The task was to identify which of 9 crystals that contain sulfur has a minimum direct gap of 1.4 eV within 0.1 eV. The minimum direct gap was computed successively for individual candidates with WC in Quantum ESPRESSO 7.5. Structural relaxation had been carried out beforehand using HSE06.

The known values of the mean atomic mass for the candidates are given in the following table.

| candidate | structure | mean atomic mass (u) |
|---|---|---|
| CuAgHgSiS4 | I-4 | 66.0 |
| ZnCuAgSiS4 | I-4 | 49.1 |
| MgSn2SeS2 | I4/mmm | 67.5 |
| MgCuAgSiS4 | I-4 | 44.0 |
| Zn2InCuS4 | I-42m | 54.7 |
| ScCuS2 | I-42d | 43.2 |
| MgGe2SeS2 | I4/mmm | 52.1 |
| MgPb2SeS2 | I4/mmm | 97.0 |
| GaCuS2 | I-42d | 49.3 |

The choice of candidates was guided by earlier results for crystals that contain sulfur, in which a higher mean atomic mass mostly goes with a smaller minimum direct gap.

The search started with MgSn2SeS2, whose minimum direct gap comes out as 0.7 eV. As the result falls short of the target, we turned to a crystal with a lower mean atomic mass, namely ScCuS2 (43.2 u), which yields 1.4 eV. As this value matches the target within the tolerance, the search ends with this crystal, after two runs in total.